The question addressed is which of 13 crystals of space group Fmmm has a volume per atom of 12.4 Å³, within 0.2 Å³. The volume per atom is calculated one candidate at a time with PBE+U in VASP 6.6.1.

The mean atomic mass of each candidate is already known and is listed below.

```
candidate      mean atomic mass (u)
V4Fe2O13                         28
Li2V3O7                          23
Sr2LiCo3O6                       38
Eu3Fe2Rh6B6                      74
Sr4Y2Ni2O9                       46
Ca2LiCo3O6                       30
Rb2NaCo2F7                       37
CsRb2Co2F7                       46
Sr3Eu2Rh14B10                    73
Sr4Gd2Pt6O13                     82
Ba4Ga2Ni2O9                      56
Ba2LiMn3O6                       45
GdGa8Cu4                         75
```

Among crystals of space group Fmmm, a higher mean atomic mass has mostly been found together with a larger volume per atom in earlier results. The choice of the next candidate is guided by this. A first calculation was made for Sr4Gd2Pt6O13, giving 16.1 Å³. That is too high, so the next candidate should have a lower mean atomic mass: Ba2LiMn3O6, with a mean atomic mass of 45 u. It gives 14.7 Å³. The last result lies above the target, which points to a crystal with a lower mean atomic mass. Li2V3O7, at 23 u, produces 11.0 Å³. A linear estimate from the last two results places the target near a mean atomic mass of 31 u. The closest remaining candidate is Ca2LiCo3O6, at 30 u, for which 11.6 Å³ was obtained. According to a straight line through the last two results, a mean atomic mass of about 39 u is needed. The nearest remaining candidate, Sr2LiCo3O6 (38 u), gave 12.6 Å³. Since this crystal meets the target, it is taken as the result of the search, which required five runs.